## Locating a wanted formation energy among crystals of space group R32

The question addressed here is which of 12 crystals of space group R32 has a formation energy of -0.41 eV/atom, within 0.10 eV/atom. The formation energy is calculated with PBE in the unnamed code for one candidate at a time. The table below gives the volume per atom of the candidates, taken from earlier calculations.

| candidate | volume per atom (Å³) |
|---|---|
| SrHfTi2O6 | 11.93 |
| ScAlO3 | 10.31 |
| Sr3YSi8 | 22.77 |
| HfTi2PbO6 | 12.10 |
| GeSnO3 | 12.93 |
| ScGaO3 | 11.00 |
| LaLuAl2O6 | 10.72 |
| ScInO3 | 12.59 |
| Sr3CaSi8 | 23.07 |
| Hg5Sn | 26.78 |
| Zn5Sn | 18.68 |
| ScBiO3 | 14.35 |

Among crystals of space group R32, a larger volume per atom has mostly gone together with a higher formation energy in earlier results, which provides a guide for the search. For the first candidate, Hg5Sn, the result is 0.05 eV/atom. Because the value exceeds the target, Sr3CaSi8 is tried next, since its volume per atom of 23.07 Å³ is smaller. It returns -0.36 eV/atom. This crystal is therefore the one that was sought, and the search ends here.